### Screening of crystals of space group Amm2 for band gap

Among 13 crystals of space group Amm2, a crystal with a band gap of 0.887 eV within 0.200 eV is sought. The band gap is obtained for one candidate after another from mBJ calculations in VASP 6.6.1. The calculations were performed on structures that had been relaxed beforehand with PBE. The table below lists the known mean atomic mass for each candidate.

\begin{tabular}{lr}
\hline
candidate & mean atomic mass (u) \\
\hline
NaYZr2O6 & 39.03 \\
CsRbSr2Cl6 & 60.63 \\
ZrTiSn2O6 & 47.25 \\
KHf2AlS5O & 59.94 \\
Zr3TiO8 & 37.46 \\
Zr3TiSe8 & 79.44 \\
CaZn3S4 & 45.56 \\
SnPbO3 & 74.78 \\
Ba2ZrTiO6 & 50.97 \\
Zr2HfTiSe8 & 86.71 \\
MgTa2SnO8 & 52.74 \\
ZrHf2GeO8 & 54.07 \\
RbHf2AlS5O & 64.57 \\
\hline
\end{tabular}

Earlier results for crystals of space group Amm2 show that those with a higher mean atomic mass mostly have a smaller band gap. This guides the choice of the next candidate.

1. The first candidate is CsRbSr2Cl6, whose band gap comes out as 7.261 eV.
2. Since the result exceeds the target, the next candidate should have a higher mean atomic mass. This is Zr2HfTiSe8 (86.71 u), which gives 0.827 eV.

This crystal meets the target of 0.887 eV within the tolerance and is the one sought.